In this exercise, the biaxial strain in the (001) plane is varied until the volume per atom of Al4As3P (Amm2) lies within 0.03 Å³ of 23.34 Å³. The volume per atom is calculated with PBE in VASP 6.6.1. You may choose from 0, +0.75, +1.5 and +2.25 %, and no other settings are possible.

At +1.5 %, the first run gives 23.19 Å³.

So far the result is too low, and it is known that stretching a crystal usually gives it more volume. The search therefore continues with +2.25 % and obtains 23.35 Å³. That is close enough to 23.34 Å³ to lie within the tolerance, so the search stops after two runs.